The aim was to find which of 9 crystals of space group Imm2 had an effective electron mass of 0.11 mₑ, within 0.02 mₑ. The effective electron mass was calculated for one candidate at a time with TPSS in VASP.

For reference, the candidates' minimum direct gaps from earlier calculations were as follows.

| candidate | minimum direct gap (eV) |
|---|---|
| Cd3Te2Se | 0.7 |
| Al3P2N | 0.4 |
| Zn3Te2Se | 1.2 |
| SiCO4 | 5.9 |
| Ga3As2P | 0.9 |
| SnSiO4 | 3.0 |
| HfSiO4 | 5.1 |
| SiGeO4 | 3.9 |
| Mg3Te2Se | 2.4 |

The search drew on earlier results for crystals of space group Imm2, in which a larger minimum direct gap mostly coincided with a larger effective electron mass.

First, SiCO4 was calculated. Its effective electron mass came out as 0.69 mₑ. Too high. A smaller minimum direct gap was sought, and Mg3Te2Se, at 2.4 eV, gave 0.19 mₑ. A straight line through the last two results put the target at a minimum direct gap of about 1.8 eV. Of the remaining candidates, Zn3Te2Se came nearest (1.2 eV) and gave 0.10 mₑ. With this result inside the tolerance, the crystal was identified and no further candidates were examined. The search used three runs.